## The surface energy of films with (100) faces that contain chlorine: a targeted search

This protocol describes a search through 13 films with (100) faces that contain chlorine for a surface energy of 0.247 J/m², within 0.010 J/m². The candidates are calculated one by one with GPAW at the PBEsol level.

Earlier calculations already give the mean nearest-neighbour distance for every candidate. These values are collected in the following table.

\begin{tabular}{lrrr}
\hline
candidate & crystal structure & film & mean nearest-neighbour distance (Å) \\
\hline
Cs5Br4Cl(100) & I4/m & 5.6 Å & 3.42 \\
YClO(100) & P4/nmm & 7.7 Å & 2.39 \\
Li3ICl2(100) & I4/mmm & 7.8 Å & 2.49 \\
K5Br2Cl3(100) & Immm & 4.5 Å & 2.98 \\
BaClF(100) & P4/nmm & 8.7 Å & 2.73 \\
Rb2CuBr2Cl2(100) & Cmce & 8.1 Å & 2.64 \\
AgBiSCl2(100) & Cmcm & 4.0 Å & 2.51 \\
Rb4PCl(100) & Pmn2\_1 & 5.3 Å & 3.22 \\
Rb2CdCl4(100) & I4/mmm & 5.2 Å & 2.74 \\
Ga2AsCl(100) & Pmn2\_1 & 4.0 Å & 2.42 \\
RbGeCl3(100) & P2\_1/m & 21.9 Å & 2.52 \\
PbClF(100) & P4/nmm & 8.1 Å & 2.51 \\
ZnCl2(100) & Pna2\_1 & 9.6 Å & 2.20 \\
\hline
\end{tabular}

For films with (100) faces that contain chlorine, earlier results indicate that the surface energy is mostly lower when the mean nearest-neighbour distance is larger. The next candidate is chosen with this in mind.

1. We begin with Li3ICl2(100). Result: 0.172 J/m².
2. The result is below the target. We therefore choose a candidate with a smaller mean nearest-neighbour distance, namely YClO(100) (2.39 Å), and obtain 0.780 J/m².
3. We are above the target and go to a larger mean nearest-neighbour distance: the calculation for Ga2AsCl(100), with a mean nearest-neighbour distance of 2.42 Å, yields 0.253 J/m².

This crystal is therefore the one we were looking for, and the search ends after three runs.